I want the pressure that brings the density of Ni2Pd (P6_3/mmc) to 10.17 g/cm³, within 0.02 g/cm³, and I find it through PET-OMat-S calculations in UPET. The workflow only runs at a fixed set of settings, so I can choose among 0, 2.5, 5 and 7.5 GPa and no other values.

The run at 0 GPa comes first and gives 9.77 g/cm³.
So far the result has been too low. Pressure raises the density, which is why I chose 2.5 GPa for the next run. The result was 9.90 g/cm³.
A straight line through the last two runs reaches the target at about 7.7 GPa. The nearest available setting is 7.5 GPa, which gives 10.16 g/cm³.
That is within the tolerance, so the search stops here.

I collect all of the runs in the following table, in the order in which they were made.

```
pressure (GPa)  density (g/cm³)
0                          9.77
2.5                        9.90
7.5                       10.16
```